Which of the crystals that contain nitrogen has the wanted density

Which of 9 crystals that contain nitrogen has a density of 4.419 g/cm³, within 0.100 g/cm³? We calculate the density with PET-OMat-S in UPET, one candidate at a time.

The table below lists the mean atomic mass of each candidate, which is already known:

| candidate | mean atomic mass (u) |
|---|---|
| Sc2InN3 (P3m1) | 41.1 |
| ZrTi2N3 (Cmcm) | 38.2 |
| AlGa2BN4 (R3m) | 29.2 |
| Ga2In2As3N (R3m) | 76.0 |
| GaIn3N4 (R-3m) | 58.8 |
| EuSnN2 (P3m1) | 74.7 |
| Ga2InN3 (Immm) | 49.4 |
| SiGe2Sn3N8 (Cm) | 45.8 |
| Al2GaAsN2 (P2_1) | 37.8 |

Earlier results for crystals that contain nitrogen show that those with a higher mean atomic mass mostly have a higher density, and this guides the choice of the next candidate.

We begin with EuSnN2 and obtain 6.712 g/cm³.

The result lies above the target. We therefore turn to SiGe2Sn3N8, whose mean atomic mass of 45.8 u is lower, and obtain 6.543 g/cm³.

A lower mean atomic mass should bring the value down, so we try Al2GaAsN2 (37.8 u) and find 4.423 g/cm³.

This value meets the target of 4.419 g/cm³, so the search has found its crystal.